Which of 9 crystals that contain phosphorus has a minimum direct gap of 2.237 eV, to within 0.060 eV? To answer this, the minimum direct gap is calculated for one candidate at a time, with LDA in GPAW. All structures had first been relaxed with r2SCAN, and the calculations were then done on them.

The mean atomic mass is already known for every candidate and is listed in the table below.

```
candidate  structure  mean atomic mass (u)
Al6AsP5         C222                    33
Li4HgP2         R-3m                    41
B2PN           P-4m2                    17
Al2InAsP2         Cm                    51
GaInP2          P3m1                    62
Al7As6P           R3                    48
K3PCl6         Fm-3m                    36
Li3P        P6_3/mmc                    13
Ga5As3P2        Imm2                    64
```

Earlier results for crystals that contain phosphorus show that those with a higher mean atomic mass mostly have a smaller minimum direct gap. This guides the choice of the next candidate. For the first candidate, GaInP2, the minimum direct gap comes out at 0.541 eV. Since the value falls short of the target, the next candidate should have a lower mean atomic mass. This is B2PN, at 17 u, which yields 1.186 eV. The result is below the target. We therefore move to a lower mean atomic mass and take Li3P (13 u), which gives 2.267 eV. Li3P meets the target with 2.267 eV, after three runs.